Calculations with LDA in SIESTA 5.4.2 are used to search 8 crystals of space group I-4m2 for a Fermi velocity of 11.601 ×10⁵ m/s, within 0.300 ×10⁵ m/s. One candidate is calculated at a time. All crystal structures had been relaxed with PBE before the present calculations were made.

Known values of the mean atomic mass for the candidates are as follows.

```
candidate  mean atomic mass (u)
SiPb                      117.6
GaPb                      138.5
GePb                      139.9
TaAl2Ni                    73.4
SnPb                      163.0
GaSn                       94.2
NbAl2Ni                    51.4
MnFeNi2                    57.0
```

Previous results for crystals of space group I-4m2 suggest that a higher mean atomic mass is mostly accompanied by a higher Fermi velocity. The next candidate is chosen on this basis.

The initial candidate is MnFeNi2, which gives 2.490 ×10⁵ m/s.

To raise the result, the next crystal has a higher mean atomic mass: GePb, at 139.9 u. Its calculation gives 11.249 ×10⁵ m/s.

Since the result falls short of the target, the next candidate should have a higher mean atomic mass. This is SnPb (163.0 u), which gives 11.567 ×10⁵ m/s.

This crystal meets the target of 11.601 ×10⁵ m/s within the tolerance and is the one sought.